Finding a target elastic constant C12 among crystals of space group R3m

We search 11 crystals of space group R3m for an elastic constant C12 of 55.2 GPa, within 3.0 GPa. The calculations use PET-OMat-S+D3(BJ) in UPET 0.3.1. One candidate is done at a time. The table lists the formation energy of each candidate. The values come from earlier calculations.

| candidate | formation energy (eV/atom) |
|---|---|
| Ti2InNi2P | -0.537 |
| NiICl | -0.604 |
| Ga4In3As7 | -0.209 |
| Bi2Sb2Se3S3 | -0.351 |
| BiSbSeS2 | -0.391 |
| In4As3P | -0.166 |
| AlGa4As3P2 | -0.352 |
| Ti2AlNi2P | -0.678 |
| Al5As2P3 | -0.502 |
| ZnCdSe2 | -0.579 |
| Ti2GaNi2P | -0.717 |

The choice rests on earlier results for crystals of space group R3m. In these, the elastic constant C12 mostly falls as the formation energy rises.

For AlGa4As3P2, the first candidate, the calculation gives 44.9 GPa. The result is below the target. So the next pick is BiSbSeS2, with a lower formation energy of -0.391 eV/atom. It gives 28.1 GPa. For BiSbSeS2 the value went the wrong way. The rule of thumb failed here. The formation energy is not the only factor. The search continues. Since the result is too low, the next candidate has a lower formation energy. This is Ti2InNi2P, with -0.537 eV/atom. Its result: 100.8 GPa. The last two results define a straight line. It meets the target near a formation energy of -0.445 eV/atom. Closest left: Al5As2P3, at -0.502 eV/atom, giving 53.2 GPa. This crystal matches the target 55.2 GPa. The search stops after four runs.